We search 13 crystals of space group Cm that contain selenium for a minimum direct gap of 0.677 eV, allowing a tolerance of 0.090 eV. Each candidate is treated individually with VASP at the LAK level. All calculations were performed on structures previously relaxed at the r2SCAN level.

The following table gives the known mean atomic mass for all candidates.

```
candidate    mean atomic mass (u)
BeCd4Te3Se2                  99.9
Ge6TeSe5                     79.9
Mg2Cd2Te3Se                  91.9
ZnHgSe2                     106.0
Sn4Se5S3                     80.5
MgCd2Te2Se                   97.2
In2Se2S                      83.9
Zn5PbSe3S3                   72.3
K2Na2H4SeS3                  25.3
ScAl2InSe6                   68.8
MgZnSe2                      61.9
Cd5PbSe3S3                   91.9
Hg5PbSe3S3                  128.6
```

As earlier results for crystals of space group Cm that contain selenium show, candidates whose mean atomic mass is higher usually have a minimum direct gap that is smaller. The search is steered by this trend.

Calculation of the minimum direct gap of Cd5PbSe3S3, the first candidate, gives 1.927 eV. This result is too high, so a crystal with a higher mean atomic mass is chosen next: Hg5PbSe3S3, with a mean atomic mass of 128.6 u. It gives 0.478 eV. The value lies below the target. The next candidate, ZnHgSe2, has a lower mean atomic mass of 106.0 u and gives 0.698 eV. With this result, the desired crystal has been found after three runs in total.